Searching crystals that contain fluorine for a given band gap

Target: a band gap of 1.449 eV, give or take 0.200 eV. Candidates: 11 crystals that contain fluorine. Method: LDA (VWN) in FLEUR MaX-R8.1, one crystal per run. All structures were first relaxed with PBE. The calculations here then started from them. The mean atomic mass is known for all candidates. Here it is:

```
candidate	mean atomic mass (u)
CuGePF (P4/mmm)	47
Li2SnF6 (P-31m)	27
MgF2 (rutile)	21
CsCdF3 (cubic perovskite)	60
InF3 (R-3c)	43
NiSnPF (P4/mmm)	57
NaF (rock salt)	21
BaIF (P4/nmm)	94
Cs2CdHgF6 (Fm-3m)	69
Sr3PbF8 (Pm-3m)	52
RbCdF3 (cubic perovskite)	51
```

Among crystals that contain fluorine, a higher mean atomic mass has mostly gone with a smaller band gap in earlier results, so the search uses that.

The first crystal calculated is RbCdF3. Result: 2.830 eV. Since that is too high, we pick a crystal with a higher mean atomic mass, namely Cs2CdHgF6 at 69 u. It gives 1.518 eV. So this is the crystal we were looking for.